The question was which of 14 crystals that contain nickel came to a longitudinal speed of sound of 4.20 km/s, within 0.05 km/s. Candidates were calculated one after the other with EAM in LAMMPS.

Before the runs, the mean atomic mass of all candidates was available, as follows.

| candidate | structure | mean atomic mass (u) |
|---|---|---|
| Fe7NiPt8 | Cmmm | 125.64 |
| CoNi2Pt | C2/m | 92.85 |
| FeCo2Ni | P2/m | 58.10 |
| Co3Ni2Cu3 | P2/m | 60.60 |
| NiCu6Pt | P4/mmm | 79.38 |
| CoNi2Cu | P3m1 | 59.97 |
| Co10NiCu | P3m1 | 59.30 |
| NiCu6Pt | P-6m2 | 79.38 |
| CoNiCuPt | Pmmm | 94.06 |
| NiCuAgPd | Cm | 84.13 |
| Ni2Pd | CdI2 type | 74.60 |
| Co2NiCu | I4/mmm | 60.03 |
| NiCu2Ag | P4mm | 73.41 |
| Fe2Ni3Pd2Pt | Pmm2 | 86.96 |

Previous results for crystals that contain nickel had shown that the longitudinal speed of sound was mostly lower where the mean atomic mass was higher. This was used to pick candidates.

A first calculation on Co2NiCu gave a longitudinal speed of sound of 5.41 km/s.

Above target, so the search went to CoNiCuPt, whose mean atomic mass of 94.06 u is higher. Result: 4.47 km/s.

The last result was above the target. Next was Fe7NiPt8, chosen for its higher mean atomic mass of 125.64 u, and it gave 4.21 km/s.

That matched the target of 4.20 km/s within the tolerance, and the search among crystals stopped here.